Search among crystals that contain manganese for a crystal with a prescribed longitudinal speed of sound

It was to be determined which of 12 crystals that contain manganese has a longitudinal speed of sound of 5.45 km/s within 0.06 km/s. Candidates were calculated one after the other using SevenNet 0.13.0 at the SevenNet-0 level.

The following table lists the candidates together with their known mean atomic mass.

| candidate | structure | mean atomic mass (u) |
|---|---|---|
| TaMnMoP3 | R3 | 70.8 |
| MnNiPtRu | Pmmm | 102.4 |
| MnNi2Pd3Ge3 | Amm2 | 78.8 |
| MnPd | P4/mmm | 80.7 |
| MnCoSn2 | Imm2 | 87.8 |
| MnSn3Te4 | Pm-3m | 115.2 |
| MnFe3Co2 | P-3m1 | 56.7 |
| Mn3CdGe2 | P6/mmm | 70.4 |
| MnCr4FeS8 | F-43m | 41.1 |
| Sr2TiMnO6 | Fm-3m | 37.4 |
| MnCo2Pt5 | Cmmm | 143.5 |
| MnW3 | Fm-3m | 151.6 |

The selection is guided by earlier results for crystals that contain manganese, in which a higher mean atomic mass mostly went with a lower longitudinal speed of sound.

The search was started with MnSn3Te4. Its longitudinal speed of sound was found to be 2.79 km/s.

The value falls short of the target. Accordingly, Sr2TiMnO6, whose mean atomic mass is lower at 37.4 u, was calculated next and yielded 6.74 km/s.

A linear estimate from the last two results placed the target at a mean atomic mass of about 62.8 u. The nearest candidate left was MnFe3Co2 (56.7 u), which gave 4.29 km/s.

A linear estimate from the last two results indicated a mean atomic mass of about 47.6 u. The nearest remaining candidate, MnCr4FeS8 (41.1 u), yielded 4.45 km/s.

The search was stopped after four runs. As follows from the results collected and the rule applied, the wanted crystal should have a mean atomic mass between 37.4 u and 41.1 u. No candidate in this interval remains to be tried. Of the values obtained, 4.45 km/s for MnCr4FeS8 came closest to 5.45 km/s.